The question here is which of 10 crystals with the cubic perovskite structure has an elastic constant C44 of 109.2 GPa, within 6.0 GPa. The elastic constant C44 was calculated with LDA in GPAW, for one candidate at a time. Earlier calculations give the mean nearest-neighbour distance of every candidate. These values are collected in the table below.

```
candidate	mean nearest-neighbour distance (Å)
BaTiO3	2.1366
CsCaCl3	2.8421
CsPbI3	3.3190
CsPbBr3	3.1188
BaZrO3	2.2416
CsSbO3	2.2086
SrGeO3	2.0441
CsPbCl3	2.9823
BaGeO3	2.1027
BaSnO3	2.2090
```

Earlier results for crystals with the cubic perovskite structure show that those with a larger mean nearest-neighbour distance mostly have a lower elastic constant C44. We use this to guide the choice of candidates. Starting with BaZrO3, we obtain an elastic constant C44 of 92.2 GPa. The value lies below the target. A crystal with a smaller mean nearest-neighbour distance is therefore next: BaTiO3, whose mean nearest-neighbour distance is 2.1366 Å. It gives 132.8 GPa. A straight line through the last two results puts the target at a mean nearest-neighbour distance of about 2.1976 Å. Of the candidates left, CsSbO3 comes nearest (2.2086 Å), and it gives 105.2 GPa. The search is complete: this is the crystal being looked for.